Choosing among crystals that contain carbon to match a set effective hole mass

This page records a search among 11 crystals that contain carbon for an effective hole mass of 0.271 mₑ, with a tolerance of 0.020 mₑ. Each candidate is calculated in turn with MS2 in GPAW 26.7.0.

Earlier calculations provide the band gap for every candidate, shown here.

| candidate | structure | band gap (eV) |
|---|---|---|
| Ga2CS | R3m | 1.087 |
| SiC | zinc blende | 1.673 |
| SiC | wurtzite | 2.607 |
| NaCNO | R3m | 4.820 |
| In4SeC2S | I-4 | 0.628 |
| Al4SeC2S | I-4 | 1.771 |
| SnC | zinc blende | 0.789 |
| SnC | P6_3mc | 0.848 |
| Ga4SeC2S | I-4 | 1.667 |
| GeC | P6_3mc | 2.227 |
| LiGaC | P6_3/mmc | 1.370 |

Earlier results for crystals that contain carbon show that those with a larger band gap mostly have a larger effective hole mass, which guides the choice. For In4SeC2S, the first candidate, the calculated effective hole mass is 0.153 mₑ. The result is too low. Choosing a larger band gap, we take SnC (P6_3mc), whose band gap is 0.848 eV, and get 0.206 mₑ. This is below the target, so we move to a crystal with a larger band gap, namely Ga2CS (1.087 eV), which gives 0.280 mₑ. That matches the target of 0.271 mₑ, and the search stops after three runs.